## Screening crystals that contain mercury for a target effective electron mass

Which of 11 crystals that contain mercury has an effective electron mass of 0.126 mₑ, to within 0.005 mₑ? I answer it with LDA in CP2K, one candidate after another.

The band gap of each candidate is known from earlier calculations and appears in the table below.

```
candidate	band gap (eV)
ZnHgS2 (P3m1)	0.325
Zn3HgSe2S2 (P3m1)	0.645
ZnCdHgS3 (Imm2)	0.507
ZnCdHgTe3 (Imm2)	0.319
CdHgI4 (P-4m2)	1.362
Zn3CdHgS5 (R3m)	0.596
Cd4HgS5 (Imm2)	0.497
Zn5HgS6 (P3m1)	0.905
MgCdHgS3 (P3m1)	0.560
Mg5HgS6 (P3m1)	1.232
Mg3HgSe2S2 (P3m1)	0.921
```

Among crystals that contain mercury, a larger band gap mostly goes with a larger effective electron mass, according to earlier results. That guides which candidate I try. My first calculation is for ZnCdHgTe3 and gives 0.030 mₑ. Too low, so I move to a larger band gap. Mg3HgSe2S2 has 0.921 eV and comes out at 0.126 mₑ. It falls within the tolerance, so this crystal is the one, found after two runs.